**The density of Ni4SiGe3 (Pm) as a function of biaxial strain in the (010) plane**

The goal is a density of 7.658 g/cm³ for Ni4SiGe3 (Pm), with a tolerance of 0.005 g/cm³. We vary the biaxial strain in the (010) plane and calculate each case with SevenNet-l3i5 in SevenNet 0.13.0. The available settings are limited to -2.25, -1.5, -0.75 and 0 %. Other settings cannot be computed.

At 0 %, the starting point, the value comes out as 7.554 g/cm³. Here the result is too low. Since stretching a crystal usually lowers its density, we can tell where to look rather than guess. The next run uses -0.75 %, and it yields 7.587 g/cm³. A linear estimate from the last two runs puts the target at about -2.36 %. The closest setting we can use is -2.25 %, and it gives 7.660 g/cm³. That is close enough to 7.658 g/cm³, and we can stop here.

The runs described so far are gathered below. Each row is one run, listed in the order in which it was made.

| strain (%) | density (g/cm³) |
|---|---|
| 0 | 7.554 |
| -0.75 | 7.587 |
| -2.25 | 7.660 |